Finding the pressure that gives KFe2S6 (Fd-3m) a chosen maximum atomic spin moment

At which pressure does KFe2S6 (Fd-3m) reach a maximum atomic spin moment of 1.506 μB, within 0.020 μB? We answer this with PBE calculations in GPAW with local orbitals. Only the settings 0, 2, 4 and 8 GPa are available for runs.

A first run at 0 GPa returns 1.724 μB. Because the first run already sat at one end of the range and came out too high, the search can only move to one side. With 2 GPa, the result is 1.614 μB. A straight line through the last two runs reaches the target at about 4.0 GPa. The nearest available setting is 4 GPa, which gives 1.502 μB. This lies within the tolerance of the target, so the search ends after three runs.